To find out which share of Sb replaced by Bi brought the mean nearest-neighbour distance of GaSb (zinc blende) to 2.748 Å (within 0.005 Å), I did a series of calculations in the unnamed code with HSE06. Only the settings 0, 25, 50, 75 and 100 % were available for runs, so I could not check anything in between.

The starting point was 25 %, and the run there gave 2.675 Å.

Too low, and one point was not enough to know the direction. A second run at 0 % gave 2.658 Å.

That moved away from the target, so I went to the other side, to 75 %, which gave 2.708 Å.

The step was in the right direction but too small. Going further to 100 % gave 2.751 Å.

That was within the tolerance of the target, so the search stopped there.

For exactly 2.748 Å, interpolating between the runs gave a setting of about 98.3 %.